**Which of the crystals of space group Amm2 reaches the wanted electronic permittivity**

The goal is to find, among 10 crystals of space group Amm2, one with an electronic permittivity of 5.005 ± 0.050. Each candidate is calculated with PBE in VASP 6.6.1. The table lists the minimum direct gap of each candidate, taken from earlier calculations.

```
candidate   minimum direct gap (eV)
ZnBe3O4                        3.54
BaCaTi2O6                      2.62
KTaO3                          2.83
LiTaO3                         3.62
CaTi2SnO6                      1.80
RbTaO3                         3.07
NaTaO3                         3.11
CsLiTa2O6                      3.20
Al2Ga2AsP3                     1.41
SrTiO3                         2.51
```

The choice of candidate follows a trend seen in earlier results for crystals of space group Amm2: a larger minimum direct gap mostly comes with a lower electronic permittivity.

1. The first candidate is Al2Ga2AsP3, with an electronic permittivity of 9.870.
2. Since the value is too high, we choose ZnBe3O4, whose minimum direct gap is larger at 3.54 eV. The result is 3.331.
3. The last two results, on a straight line, reach the target at a minimum direct gap of about 2.99 eV. We take RbTaO3 (3.07 eV), the nearest remaining, and get 5.122.
4. A linear estimate from the last two results points to a minimum direct gap near 3.10 eV. The closest remaining candidate is NaTaO3, at 3.11 eV, with a result of 5.086.
5. Too high. The next candidate, CsLiTa2O6, has a larger minimum direct gap of 3.20 eV and gives 4.830.

The search was aimed at 5.005 and is now closed without a result. Going by the results and the rule used to pick candidates, the minimum direct gap should lie between 3.11 eV and 3.20 eV. No untried candidate sits in that interval. The best approach came from NaTaO3, with 5.086.